**Tuning Si3GeO8 (C2/m) to a target maximum zone-centre phonon frequency without LO shift by way of the biaxial strain in the (100) plane**

This search looks for the biaxial strain in the (100) plane that brings the maximum zone-centre phonon frequency without LO shift of Si3GeO8 (C2/m) to 896.4 cm⁻¹, within 2.0 cm⁻¹, using PBEsol in the unnamed plane-wave code. Runs are possible only at -1, 0, +1 and +2 %.

First run at −1 % gives 907.5 cm⁻¹. Since the first run was at the end of the range and already came out too high, the search can move in one direction only. +1 % gives 885.2 cm⁻¹. Following a straight line through the last two runs, about 0.0 % should hit the target. At 0 %, the nearest setting available, the result is 897.2 cm⁻¹. Target reached within the tolerance after three runs, so no further runs are needed.